We want to know at which biaxial strain in the (100) plane the density of Co3Ni2Si10 (Immm) comes to 4.958 g/cm³, allowing 0.006 g/cm³ either way. SevenNet-l3i5 calculations in SevenNet will tell us. You can only run the calculation at the following settings: -3, -2, -1 and 0 %.

The calculation at 0 % comes out at 4.917 g/cm³. So far the value is too low. Since stretching a crystal usually lowers its density, the next run uses -1 %, which gives 4.954 g/cm³. That is close enough to the target of 4.958 g/cm³, and we stop after two runs.